Calculations with mTASK, performed in VASP, were used to establish at which biaxial strain in its plane the ionisation energy of Ge2Bi2Se5 (single layer) came to 5.322 eV within a tolerance of 0.010 eV. Structural relaxation had been carried out separately, with HSE06, prior to these calculations. The calculations were restricted to -0.5, 0, +0.5 and +1 %, and no other settings were available.

A first calculation was carried out at +1 % and gave 5.524 eV. Because the opening run sat at an extreme of the range and its result exceeded the target, the search continued from the one side left open. Setting +0.5 % was tried next and yielded 5.497 eV. The direction of the last step was correct, but the target had not yet been reached. A run at 0 % gave 5.409 eV. A linear estimate put the target at approximately −0.49 %. The closest setting that could be used was −0.5 %, where the result was 5.320 eV. The value was within the tolerance, so the search concluded after four runs.